Which of 14 crystals that contain lead has a formation energy of −0.8387 eV/atom, within 0.1000 eV/atom? We calculate the formation energy one candidate at a time with PBEsol in VASP 6.6.1. The table below lists the mean nearest-neighbour distance for every candidate, taken from earlier calculations.

```
candidate    structure  mean nearest-neighbour distance (Å)
Ba2PbP2         Cmc2_1                                 2.90
EuPbTeSe           R3m                                 3.08
ZnPb2O3           C2/m                                 2.10
Si3Ge5SnPb          Cm                                 2.45
NbSnPb2O6         I4mm                                 2.07
CaPbS2            R-3m                                 2.86
MgPbS2            Pmmn                                 2.66
Ge2SnPb3          P3m1                                 2.71
Na2CuPbBr6       Fm-3m                                 2.81
HfNbPb2O6        Fm-3m                                 2.19
CaPb3       Cu3Au type                                 3.44
HfTi2Pb3O9        Cmmm                                 2.09
Ba2TiPbO6         P4mm                                 2.14
MgPb3       Cu3Au type                                 3.41
```

In earlier results for crystals that contain lead, candidates with a larger mean nearest-neighbour distance were mostly those with a higher formation energy. This informs which one we try next. Starting with ZnPb2O3, we obtain a formation energy of −1.1386 eV/atom. The result is below the target. Next is Ba2TiPbO6, with a larger mean nearest-neighbour distance of 2.14 Å, giving −2.4948 eV/atom. The result for Ba2TiPbO6 breaks the rule of thumb, a reminder that the mean nearest-neighbour distance is not the only factor. The search continues. Since the value falls short, we try Ba2PbP2, whose mean nearest-neighbour distance is larger at 2.90 Å. It gives −0.7688 eV/atom. That matches the target of −0.8387 eV/atom, so this is the crystal sought.